**Search among films with (110) faces for a wanted electron affinity**

Target electron affinity 2.472 eV, tolerance 0.100 eV, among 12 films with (110) faces. Calculations one candidate at a time, PBE0@PBE in GPAW 26.7.0. All structures had been relaxed with PBEsol prior to the calculations.

Earlier calculations give the following band gap for the candidates.

```
candidate,crystal structure,film,band gap (eV)
SiC(110),zinc blende,"7.7 Å, H-capped",3.68
Y2Si2O7(110),C2/m,10.7 Å,6.71
RbBr(110),rock salt,9.7 Å,5.70
GaP(110),zinc blende,13.5 Å,2.24
Lu2Si2O7(110),C2/m,15.9 Å,6.71
BaS(110),rock salt,6.8 Å,2.90
Pb2SeS(110),P4/mmm,6.0 Å,2.64
HfSiO4(110),F-43m,8.7 Å,3.28
Pb3TeSe2(110),I4/mmm,12.5 Å,1.78
C(110),diamond,"3.8 Å, H-capped",4.24
Zn2TeSe(110),–,"8 Å, Te at the surface",3.28
BN(110),zinc blende,7.6 Å,4.63
```

Guide for the search: in films with (110) faces, earlier results pair a larger band gap mostly with a smaller electron affinity. For GaP(110), calculated first, the result is 3.841 eV. The result is too high. The next candidate is C(110), with a larger band gap of 4.24 eV. It gives 0.613 eV. A smaller band gap should raise the result. Candidate Pb2SeS(110) (2.64 eV) gives 2.427 eV. That matches the target within tolerance. The search ends with this crystal.